Finding the pressure that gives Ga2SbN (P3m1) the wanted density

Using r2SCAN in VASP, we search for the pressure that gives Ga2SbN (P3m1) a density of 6.85 g/cm³, within 0.06 g/cm³. Only the settings 0, 5, 10 and 15 GPa were available for the calculations.

Our first run is at 5 GPa, and it comes out at 6.48 g/cm³. The value so far is too low. Since pressure raises the density, the next setting should lie on the side that corrects this, so we try 10 GPa, which gives 6.85 g/cm³. That is close enough to the target of 6.85 g/cm³, and the search stops after two runs.